Selecting from crystals of space group P3m1 by maximum zone-centre phonon frequency without LO shift

The task: find one of 13 crystals of space group P3m1 whose maximum zone-centre phonon frequency without LO shift is 789 cm⁻¹, within 30 cm⁻¹. We calculate candidates one by one with PBE in VASP. Here is the volume per atom of each candidate, as known from earlier calculations.

| candidate | volume per atom (Å³) |
|---|---|
| MgHgTeSe | 31.92 |
| BeCd2Te2Se | 29.38 |
| GeSiC2 | 11.33 |
| AlGaBi2 | 33.41 |
| Ti3CO8 | 20.19 |
| AlIn2Sb2P | 30.93 |
| MgSiP2 | 21.71 |
| Cd3Sn3Se5S | 32.93 |
| CaZrSeC | 26.50 |
| CdSiN2 | 12.50 |
| MgCoO2 | 12.04 |
| LaYO3 | 15.22 |
| AlInBi2 | 36.57 |

The choice follows a trend from earlier results for crystals of space group P3m1: a larger volume per atom mostly comes with a lower maximum zone-centre phonon frequency without LO shift.

GeSiC2 goes first. It gives 837 cm⁻¹. Above the target. Next comes CdSiN2, with a larger volume per atom of 12.50 Å³. It gives 1040 cm⁻¹. Here the guide does not hold. CdSiN2 moves away from the target, so the volume per atom is not the whole story. We go on. We need a lower value, so we move to a larger volume per atom. Ti3CO8 has 20.19 Å³ and gives 1113 cm⁻¹. Against expectation, Ti3CO8 takes us further from the target. Other factors besides the volume per atom matter. We keep searching. We need a lower value, so we move to a larger volume per atom. BeCd2Te2Se has 29.38 Å³ and gives 496 cm⁻¹. A straight line through the last two results puts the target at a volume per atom of about 25.02 Å³. CaZrSeC comes nearest among those left, with 26.50 Å³. It gives 784 cm⁻¹. This is the crystal we are looking for, so the search ends.